Question for this entry: at which shear strain between [001] and [110] does the minimum direct gap of MgO (rock salt) come to 4.495 eV (within 0.007 eV)? I answer it with WC runs in FLEUR MaX-R8.1. Geometries: relaxed earlier with PBEsol, then kept fixed for these calculations. My runs have to be done at one of 0, +1.12, +2.25 and +3.38 %.

The first run, at 0 %, gives 4.634 eV. My starting point was already at the end of the range, and the result there was too high. That leaves only one direction to go, so the next run was +1.12 %, which gave 4.591 eV. The last two runs, joined by a straight line, point to about +3.6 %. The closest I can take is +3.38 %, which gives 4.497 eV. Good enough: the result is within tolerance, and I made three runs in total.